For Zr2SiGeO8 (I-4), we look for the strain along [110] under uniaxial stress that brings the volume per atom to 10.37 Å³, within 0.01 Å³. The runs are done with PW91 in SIESTA 5.4.2. Runs can only be done at -2.4, -1.2, 0, +1.2 and +2.4 %. Nothing in between is available.

We start at 0 % and obtain 10.45 Å³.

We know that stretching a crystal usually gives it more volume. With the value so far too high, the next setting to try is -2.4 %. It gives 10.35 Å³.

The results at -2.4 % and 0 % enclose the target. At -1.2 %, between them, the calculation gives 10.40 Å³.

No available setting meets the tolerance. The neighbours -2.4 % and -1.2 % bracket 10.37 Å³, and of these -2.4 % comes closest at 10.35 Å³. Linear interpolation puts the target near -1.9 %.

Each run described in this section is given in the table, ordered by when it was made.

```
strain (%),volume per atom (Å³)
0,10.45
-2.4,10.35
-1.2,10.40
```